# Which of the crystals of space group P4/mmm has the wanted density

The aim is to find, among 13 crystals of space group P4/mmm, one whose density comes to 7.127 g/cm³, within 0.200 g/cm³. I ran PET-OMat-S in UPET for one candidate at a time.

The mean atomic mass of each candidate was already known. I list it below.

```
candidate  mean atomic mass (u)
YTaPb2O6                   78.0
TiTaAl2                    70.7
Al2CuRu                    54.6
BaEuHf2O6                  74.2
NiAgRu2                    92.2
KLaRu2O6                   47.6
ReMo3                     118.5
LiSbTe2                    96.0
InFePd6                   101.1
Al4CuRu                    45.4
MgPd5P                     83.9
La2VCrO6                   47.7
Al3NiAg2                   59.2
```

Among crystals of space group P4/mmm, the earlier calculations mostly pair a higher mean atomic mass with a higher density. I applied this rule only to crystals of space group P4/mmm when choosing the next candidate.

First I calculated Al3NiAg2 and got 6.515 g/cm³. Too low. I picked TiTaAl2 next, with a higher mean atomic mass of 70.7 u, and obtained 7.107 g/cm³. The value is close enough to 7.127 g/cm³, so this crystal is the one I wanted, found after two runs.